**Finding the right pressure for a target lattice parameter a in Ti (fcc)**

Using r2SCAN in the unnamed code, I looked for the pressure at which the lattice parameter a of Ti (fcc) equals 4.06 Å to within 0.01 Å. The settings available to me were limited to 0, 4, 8 and 12 GPa.

I began with 0 GPa, which gives 4.11 Å. So far the value was too high. It is well established that pressure usually shortens the lattice parameters, so the next setting to try was 8 GPa, and it gave 4.02 Å. By a straight line through the last two points, the target should lie around 4.4 GPa. At 4 GPa, the nearest setting, the result is 4.06 Å. That result lies within the tolerance, so three runs were all it took.